Calculations with r2SCAN in the unnamed plane-wave code are made, one candidate after another, to find which of 11 crystals of space group I-4m2 reaches a volume per atom of 7.7 Å³ within 0.8 Å³.

The mean atomic mass is already known for each candidate and is listed below:

| candidate | mean atomic mass (u) |
|---|---|
| Sc8H | 40 |
| BAs | 43 |
| GaB2As3 | 53 |
| InAs | 95 |
| AlB2N3 | 15 |
| CdS | 72 |
| BN | 12 |
| GeSb2Te4 | 118 |
| B3AsN2 | 23 |
| GaIn2N3 | 57 |
| BP | 21 |

The selection is guided by a trend found earlier for crystals of space group I-4m2: those with a higher mean atomic mass tend to have a larger volume per atom. GaIn2N3 is calculated first and gives 14.1 Å³. As the result exceeds the target, the next candidate should have a lower mean atomic mass. Sc8H, with 40 u, gives 22.7 Å³. Against the expected tendency, Sc8H lies further from the target. Evidently the mean atomic mass does not determine the result alone. The search proceeds. Since the value is too high, BN is calculated next, its mean atomic mass (12 u) being lower. The result is 5.9 Å³. The last two results, joined by a straight line, suggest a mean atomic mass of about 15 u. Among the candidates not yet calculated, AlB2N3 (15 u) is closest. It gives 7.3 Å³. The search thus ends with this crystal, whose value matches the target of 7.7 Å³ within the tolerance.